This entry records a search among 15 crystals that contain aluminium for one with an effective electron mass of 0.6 mₑ, within 0.1 mₑ. Candidates are calculated one after another with PW91, using SIESTA 5.4.2. Structural relaxation was carried out separately, with PBE, before these values were calculated.

Previously calculated values of the minimum direct gap are as follows for each candidate.

| candidate | minimum direct gap (eV) |
|---|---|
| AlAsO3 (R3m) | 4.503 |
| BaHfAl2O6 (Imm2) | 3.871 |
| SrHfAl2O6 (Imm2) | 4.053 |
| AlGa2As3 (Cm) | 0.564 |
| Al5Ga2BN8 (P3m1) | 3.026 |
| ScAlInN3 (P3m1) | 2.253 |
| AlInO3 (Cm) | 1.526 |
| BaZrAl2O6 (R32) | 3.072 |
| Al3Ga2Sb3As2 (Cm) | 0.415 |
| Sc5AlIn2N8 (P3m1) | 1.572 |
| Al3GaInN5 (R3m) | 1.321 |
| AlGa4As5 (Cm) | 0.455 |
| AlGa5In2N8 (P3m1) | 0.606 |
| ScAl2GaN4 (Pm) | 3.315 |
| LaLu2AlO6 (Amm2) | 3.594 |

The choice is guided by earlier results for crystals that contain aluminium: in these, the effective electron mass is mostly larger where the minimum direct gap is larger.

The first calculation, for Sc5AlIn2N8, gives an effective electron mass of 0.3 mₑ. The value is below the target. The next candidate has a larger minimum direct gap: ScAlInN3, at 2.253 eV, which gives 0.5 mₑ. The search is complete after two runs, as this is the crystal sought.